## Which pressure puts the density of ReWO6 (P4/mmm) where we want it

To find the pressure that brings the density of ReWO6 (P4/mmm) to 7.206 g/cm³ (within 0.010 g/cm³), I ran a series of PBEsol calculations with VASP. You can't pick an arbitrary value here. Runs are possible only at 0, 3, 6 and 9 GPa.

The run at 0 GPa is the starting point, and it yields 7.123 g/cm³. At this point the result is too low. The physics helps here: pressure raises the density. So 6 GPa is the sensible next step, and it returns 7.287 g/cm³.

A straight line through the last two runs reaches the target at about 3.0 GPa. The nearest available setting is 3 GPa, which gives 7.207 g/cm³. That meets the target within the tolerance, and the search ends here.